**Finding a crystal with a wanted ionisation energy among films with (11-20) faces**

Here we look for a crystal with an ionisation energy of 7.322 eV, within 0.090 eV, among 16 films with (11-20) faces. One candidate at a time is calculated with HSE03 using VASP 6.6.1. Before these calculations, the crystal structures had been relaxed with PBEsol.

Here is the band gap of every candidate, taken from earlier calculations:

| candidate | crystal structure | film | band gap (eV) |
|---|---|---|---|
| AlIn2Sb2As(11-20) | P3m1 | 4.4 Å | 1.82 |
| Tl3IBr2(11-20) | P-6m2 | 6.8 Å | 2.69 |
| BN(11-20) | wurtzite | 7.6 Å | 5.14 |
| In2CS(11-20) | P3m1 | 7.6 Å | 1.00 |
| Ge2SnSe2S(11-20) | P3m1 | 4.0 Å | 1.42 |
| AlBN2(11-20) | – | 7 Å, Al at the surface | 3.03 |
| CdPbSeS(11-20) | R3m | 4.1 Å | 2.46 |
| CdTe(11-20) | wurtzite | 9.2 Å | 2.30 |
| Al2AsP(11-20) | R3m | 3.9 Å | 2.61 |
| Pb4SeS3(11-20) | R-3m | 8.4 Å | 1.65 |
| AgHF2(11-20) | R-3m | 7.4 Å | 3.60 |
| AlInP2(11-20) | R3m | 6.0 Å | 1.04 |
| Pb5TeSe2S2(11-20) | R-3m | 8.6 Å | 1.48 |
| LiScS2(11-20) | P-6m2 | 17.4 Å | 2.02 |
| CdO(11-20) | wurtzite | 7.3 Å | 1.68 |
| Mg3Bi2(11-20) | P-3m1 | 4.7 Å | 1.26 |

Since earlier results for films with (11-20) faces show that a larger band gap mostly comes with a higher ionisation energy, the band gap gives us a hint about where to look.

The first candidate is Ge2SnSe2S(11-20), and its ionisation energy comes out as 5.090 eV. That falls short, so the next candidate is AgHF2(11-20), with a larger band gap of 3.60 eV. Its result is 7.199 eV. This is too low, so a crystal with a larger band gap is taken next: BN(11-20), with 5.14 eV. It gives 7.368 eV. Here we have found the crystal we wanted, after three runs.